We search for the biaxial strain in the (001) plane that brings the minimum direct gap of SiO2 (rutile) to 5.026 eV within 0.020 eV, using AM05 in ABINIT. Before these runs, PBEsol relaxes each crystal structure. We can run calculations only at 0, +0.75, +1.5 and +2.25 %.

The search begins at 0 %, which gives 5.373 eV. The search opens at the extreme end of the range, and the result there is too high. That leaves settings on one side only. We run +0.75 % next and obtain 5.254 eV.

A straight line through the last two runs reaches the target at about +2.19 %. The nearest available setting is +2.25 %, which gives 5.039 eV. The result lies within the tolerance, which ends the search after three runs.